For Cu2ZnSnSe4 (I-4), we seek the shear strain between [110] and [001] that brings the minimum direct gap to 1.409 eV, allowing a deviation of 0.004 eV. The values come from unnamed-code calculations with HISS. Calculations are available at 0, +1.5, +3 and +4.5 % and at no other settings.

The first run, at 0 %, gives 1.419 eV.
The first run was placed at one end of the range of settings, and its result came out too high. Only settings on one side are left to try, so the search moves to +3 %, which gives 1.368 eV.
At +1.5 %, between 0 % and +3 %, whose results enclose the target, the calculation gives 1.401 eV.
Although the results for the neighbouring settings 0 % and +1.5 % enclose the target of 1.409 eV, both remain outside the tolerance. The best of them is +1.5 %, which gives 1.401 eV. By linear interpolation the target would be reached at about +0.8 %.